**Crystals of space group P6_3/mmc that contain oxygen screened by band gap**

Calculations with LDA in FLEUR were made for one candidate after another, to find among 10 crystals of space group P6_3/mmc that contain oxygen one with a band gap of 2.61 eV within 0.10 eV. The geometries used here came from an earlier relaxation with PBE.

Each candidate was listed with its mean atomic mass, which was known beforehand.

| candidate | mean atomic mass (u) |
|---|---|
| Mg2In2O5 | 39.8 |
| YScO3 | 36.4 |
| GaAgO2 | 52.4 |
| MgO | 20.2 |
| GaCuO2 | 41.3 |
| In2Cd2O5 | 59.4 |
| GaInO2 | 54.1 |
| ScInO3 | 41.6 |
| LiGaO2 | 27.2 |
| Zn2In2O5 | 48.9 |

The choice of candidates followed earlier results for crystals of space group P6_3/mmc that contain oxygen, in which a higher mean atomic mass mostly came with a smaller band gap.

1. The first candidate, GaAgO2, gave a band gap of 0.52 eV.
2. Since the value was below the target, the search moved to a lower mean atomic mass with LiGaO2, at 27.2 u, which gave 2.55 eV.

This crystal was the one sought, and no further candidates were examined.